So, for Ni2SiGe (Heusler), we're looking for the pressure where the mean nearest-neighbour distance comes out at 2.4459 Å, within 0.0020 Å. Each run is an LDA calculation in GPAW 26.7.0. Here the choice is fixed in advance: a run is possible at 0, 4, 8 and 12 GPa and at no other setting.

The first run, at 0 GPa, gives 2.4627 Å. We are too high at this point. The physics helps here: pressure usually brings the atoms closer together. So we move to 8 GPa, and that gives 2.4304 Å. Put a straight line through the last two results and it crosses the target around 4.2 GPa. The closest setting on offer is 4 GPa, which gives 2.4457 Å. Close enough to 2.4459 Å, and the search ends after three runs.